### Finding the strain along [100] under uniaxial stress that gives YScIn2N4 (Pmm2) a chosen density

We ask at which strain along [100] under uniaxial stress the density of YScIn2N4 (Pmm2) reaches 6.616 g/cm³, within 0.004 g/cm³, and answer with optB88-vdW calculations in SIESTA. Runs are available at -0.8, 0, +0.8 and +1.6 % and at no other setting, so the answer must be one of these.

We begin at 0 %, which gives 6.584 g/cm³.

The value so far is too low. Since stretching a crystal usually lowers its density, we move to -0.8 %, which gives 6.614 g/cm³.

That meets the target: at -0.8 % the value is 6.614 g/cm³.